**Finding the biaxial strain in the (001) plane at which GeO2 (Cc) reaches a target density**

Using PBE in VASP 6.6.1, we search for the biaxial strain in the (001) plane at which the density of GeO2 (Cc) equals 3.39 g/cm³ to within 0.01 g/cm³. Here the choice is limited: a run can be performed at -1.5, -0.75, 0, +0.75 and +1.5 %, and at no other setting.

The search opens with a run at 0 %, which gives 3.43 g/cm³. To correct a value that is too high, we use the fact that stretching a crystal usually lowers its density. It points to +1.5 % as the next setting, for which we find 3.35 g/cm³.

The straight line through the two most recent runs crosses the target at about +0.75 %. Taking the closest available setting, +0.75 %, we find 3.39 g/cm³. The result therefore lies close enough to the target of 3.39 g/cm³, and we stop after three runs.